The question here is at which strain along [1-100] under uniaxial stress the mean nearest-neighbour distance of Sc2O3 (R-3c) reaches 2.082 Å, within 0.001 Å. We answer it with rigid-ion Morse calculations in LAMMPS. The settings we can run are -3, -2, -1 and 0 %, and those are the only ones available to us.

We begin at 0 %, which gives 2.085 Å.
The result is too high. It helps to recall that stretching a crystal usually moves its atoms apart. Following that, we try -2 %, which gives 2.075 Å.
From the last two runs, a linear estimate says about -0.6 %. We go to -1 %, as close as we can get, and the result is 2.080 Å.
The target lies between the results for -1 % and 0 %, which are neighbouring settings, but neither result is within the tolerance. The closest is -1 %, with 2.080 Å. A straight line between the two results reaches 2.082 Å at about -0.6 %.